Which of 11 crystals that contain gallium has a minimum direct gap of 2.29 eV, within 0.08 eV? Candidates are calculated one after another with r2SCAN in the unnamed plane-wave code.

Each candidate's mean atomic mass, known beforehand, is given in the following table.

| candidate | mean atomic mass (u) |
|---|---|
| GaInS3 (C2/m) | 56.1 |
| Al2Ga3P5 (R3m) | 41.8 |
| Ga2TeSeS (Cc) | 75.6 |
| Al2Ga2AsP3 (Cm) | 45.2 |
| AlGaInP3 (C222_1) | 50.7 |
| LiGa2CuTe4 (I-42m) | 90.0 |
| Al4GaSb5 (I-4) | 78.6 |
| YGa3O6 (R3) | 39.4 |
| ScGaCu2S4 (I-42m) | 46.3 |
| YAl2Ga3N6 (P3m1) | 36.3 |
| Ga6AsP5 (P3m1) | 54.0 |

Among crystals that contain gallium, a higher mean atomic mass has mostly gone with a smaller minimum direct gap in earlier results, and the search uses this to choose.

1. For Al2Ga2AsP3, the first candidate, the calculation gives 1.99 eV.
2. The value is below the target. A candidate with a lower mean atomic mass, YGa3O6 at 39.4 u, gives 3.88 eV.
3. Since the result exceeds the target, Al2Ga3P5 follows, its mean atomic mass being higher at 41.8 u. The result is 2.32 eV.

This crystal matches the target of 2.29 eV and is the one that was looked for. The search ends after three runs.